The question is which of 8 crystals of space group P-3m1 reaches a shear modulus of 51 GPa within 2 GPa. Each candidate gets its own PBEsol calculation in CP2K.

I list the mean nearest-neighbour distance of each candidate here, as known from earlier calculations.

| candidate | mean nearest-neighbour distance (Å) |
|---|---|
| AlIn2Sb3 | 2.956 |
| SiSn | 2.568 |
| SiGe | 2.414 |
| Bi2SbTe3 | 3.205 |
| Lu2O3 | 2.211 |
| Y2O3 | 2.262 |
| La2O3 | 2.433 |
| CsLiI2 | 3.272 |

Among crystals of space group P-3m1, a larger mean nearest-neighbour distance has mostly gone with a lower shear modulus in earlier results, so I let that guide which candidate to try. The first candidate is CsLiI2, and its shear modulus comes out as 6 GPa. The value falls short, so the next candidate is Y2O3, with the smaller mean nearest-neighbour distance of 2.262 Å. I get 52 GPa. I stopped here, since this crystal fits the target of 51 GPa.